The question is which pressure gives Li2Te (antifluorite) a minimum direct gap of 3.47 eV, with a tolerance of 0.03 eV. PBE calculations in FLEUR MaX-R8.1 settle it. The crystal structures were relaxed beforehand with PBEsol. The choice is limited to 0, 1.5, 3 and 4.5 GPa, since calculations are possible at these settings and at no others.

Starting at 0 GPa, the result is 3.26 eV. The opening run, at the extreme setting, gave a value below the target. That leaves settings on a single side, and 1.5 GPa came next, with a result of 3.46 eV. This is within the tolerance. The search is complete after two runs.